Goal: a volume per atom of 18.763 Å³ for LaMnZn2 (P4/mmm), within 0.020 Å³, by adjusting the biaxial strain in the (001) plane. Calculations: SevenNet-l3i5, SevenNet. I have -2.25, -1.5, -0.75 and 0 % to choose from when setting up runs, and nothing in between.

First run: 0 %, result 19.180 Å³.

The result so far is too high. Since stretching a crystal usually gives it more volume, I moved to -0.75 %, which gives 19.032 Å³.

A straight line through the last two runs reaches the target at about -2.11 %. The nearest setting available is -2.25 %, which gives 18.760 Å³.

That is within the tolerance, so the search ends here.